Searching among crystals of the Cu3Au type that contain ruthenium for a crystal with a chosen Young's modulus

Target for this search: a Young's modulus of 454 GPa, within 20 GPa, among 11 crystals of the Cu3Au type that contain ruthenium. Candidates are calculated in turn with PBEsol in VASP. From earlier calculations, formation energy is already known for each candidate:

| candidate | formation energy (eV/atom) |
|---|---|
| NiRu3 | 0.19 |
| Pd3Ru | 0.20 |
| RhRu3 | 0.08 |
| PtRu3 | 0.06 |
| GaRu3 | 0.16 |
| Rh3Ru | 0.04 |
| IrRu3 | 0.02 |
| Ni3Ru | 0.15 |
| Cu3Ru | 0.30 |
| CuRu3 | 0.39 |
| FeRu3 | 0.13 |

For crystals of the Cu3Au type that contain ruthenium, earlier results indicate that Young's modulus mostly falls where formation energy is higher. The search uses this to pick candidates.

The search begins with Pd3Ru, which gives 261 GPa.

The value lies below the target. A candidate with a lower formation energy is needed. PtRu3, at 0.06 eV/atom, gives 522 GPa.

Joining the last two results by a straight line gives a formation energy of about 0.10 eV/atom. RhRu3, with 0.08 eV/atom, is nearest among those left and yields 542 GPa.

That is further from the target than before, so the formation energy of RhRu3 did not predict it well. The search continues. Since the result is above the target, Ni3Ru is chosen next for its higher formation energy of 0.15 eV/atom. Its result is 287 GPa.

Next, FeRu3 is chosen, since its formation energy of 0.13 eV/atom lies nearest to the 0.10 eV/atom given by a straight line through the last two results. It gives 452 GPa.

That matches 454 GPa closely enough, so the search stops after five runs.